Which of 10 crystals that contain tellurium has a band gap of 1.95 eV, within 0.08 eV? The candidates were calculated one at a time with LDA in VASP to answer this. Each structure entered these calculations after a prior relaxation with HSE06.

The candidates are listed below together with their mean atomic mass, known in advance.

```json
[
  {"candidate": "MgTe (NiAs type)", "mean atomic mass (u)": 75.95},
  {"candidate": "GaCdSbTe (R3m)", "mean atomic mass (u)": 107.87},
  {"candidate": "Al3AgP2Te2 (P-4m2)", "mean atomic mass (u)": 63.25},
  {"candidate": "GaBiTeO6 (P312)", "mean atomic mass (u)": 55.81},
  {"candidate": "Ag2SnTe2Se (Cmc2_1)", "mean atomic mass (u)": 111.44},
  {"candidate": "Zn2HgTe3 (P1)", "mean atomic mass (u)": 119.02},
  {"candidate": "SnPb6Te7 (R-3m)", "mean atomic mass (u)": 161.08},
  {"candidate": "Zn4BeTe2Se3 (Imm2)", "mean atomic mass (u)": 76.26},
  {"candidate": "Pb5Te3Se2 (R-3m)", "mean atomic mass (u)": 157.67},
  {"candidate": "SnPb4TeSe4 (R3m)", "mean atomic mass (u)": 139.10}
]
```

Among crystals that contain tellurium, a higher mean atomic mass has mostly gone along with a smaller band gap in earlier results, which served as a guide in this search.

GaCdSbTe is taken first, and its band gap comes to 0.00 eV.

Since the result lies below the target, the next candidate has a lower mean atomic mass. It is Al3AgP2Te2, at 63.25 u, and it gives 0.51 eV.

To raise the value, the search moves to a lower mean atomic mass and takes GaBiTeO6 (55.81 u), which gives 2.36 eV.

After three runs, the search closes without finding the crystal. The rule that guided it, applied to the values obtained, calls for a mean atomic mass from 55.81 u to 63.25 u, but no remaining candidate has a mean atomic mass in that range. The closest value came from GaBiTeO6, which gave 2.36 eV.